Among 10 films with (100) faces, I looked for one with a work function of 2.951 eV, within 0.060 eV. I calculated the work function with AM05 in SIESTA, one candidate at a time.

Earlier calculations give the mean nearest-neighbour distance for all candidates. I list them below.

```
candidate       crystal structure                    film  mean nearest-neighbour distance (Å)
MgZn(100)                       –  8 Å, Mg at the surface                                 2.74
LaNi2Ge2(100)              I4/mmm                   8.3 Å                                 2.46
WMoSi2Ge2(100)                  –  8 Å, Ge at the surface                                 2.59
La2Bi(100)                 I4/mmm                   9.3 Å                                 3.31
HfPtSi2(100)               Pmn2_1                   8.2 Å                                 2.53
ZnAl4Cu(100)                 I422                   6.2 Å                                 2.51
Y2AlNi2(100)                 Immm                   8.3 Å                                 2.56
Al2WMoSi2(100)                  –  8 Å, Al at the surface                                 2.58
WMoSi4(100)                     –  8 Å, Si at the surface                                 2.52
TiNbO4(100)                     –  10 Å, O at the surface                                 1.92
```

For films with (100) faces, the earlier data suggest a pattern: the mean nearest-neighbour distance and the work function mostly move in opposite directions. So when I needed a smaller work function, I looked at candidates with a larger mean nearest-neighbour distance. The search began with La2Bi(100), which gave a work function of 2.146 eV. To bring the value up, I turned to a crystal with a smaller mean nearest-neighbour distance. That was MgZn(100), at 2.74 Å, which gave 2.941 eV. With this result within the tolerance, the search is over after two runs, and this is the crystal I was after.